**Finding a crystal with a set minimum optical phonon frequency among crystals of three elements**

This search runs through 11 crystals of three elements one by one. It stops at a minimum optical phonon frequency of 50.8 cm⁻¹, within 9.0 cm⁻¹. All calculations use r2SCAN in VASP. Earlier calculations supply the bulk modulus for each candidate. The table below gives them.

| candidate | bulk modulus (GPa) |
|---|---|
| B2AsP (P-4m2) | 156.2 |
| Al3AsP2 (Imm2) | 86.1 |
| AlB3N4 (Amm2) | 314.0 |
| LuNiBi (half-Heusler) | 93.8 |
| ScNbO4 (P2/c) | 179.6 |
| Co3NiSi4 (R3) | 239.0 |
| Si6SnPb (R3m) | 73.6 |
| CsHgSb (P6_3/mmc) | 23.1 |
| Mg2SiO4 (spinel) | 195.8 |
| CuScO2 (R-3m) | 149.1 |
| TlAgS (Pnma) | 33.9 |

The choice is guided by earlier results for crystals of three elements. There, a higher bulk modulus usually means a higher minimum optical phonon frequency.

1. CuScO2 is calculated first. It gives 139.7 cm⁻¹.
2. The result is too high. Next is Si6SnPb, with a lower bulk modulus (73.6 GPa). It gives 63.3 cm⁻¹.
3. The result exceeds the target. So the search moves to a lower bulk modulus, picking TlAgS (33.9 GPa). The result is 24.8 cm⁻¹.

The search ends without a match. Based on the results so far and the rule that guided the search, the wanted crystal should have a bulk modulus between 33.9 GPa and 73.6 GPa. No untried candidate falls in that range. The closest result was that of Si6SnPb, at 63.3 cm⁻¹.